Calculations with PBE in Quantum ESPRESSO 7.5 are used to determine the strain along [100] under uniaxial stress at which the minimum direct gap of AlB5P6 (Cm) equals 1.43 eV, within 0.01 eV. Calculations are available only at the following settings: -1.6, -0.8, 0, +0.8 and +1.6 %.

The first run, at +0.8 %, gives 1.50 eV. Being too high, and with the direction not yet known from one run, the result calls for a second run at -0.8 %. This gives 1.39 eV.

The linear estimate from the last two runs is about -0.22 %. The run is made at 0 %, the nearest available setting, and gives 1.43 eV. This is within the tolerance, and the search was stopped after three runs.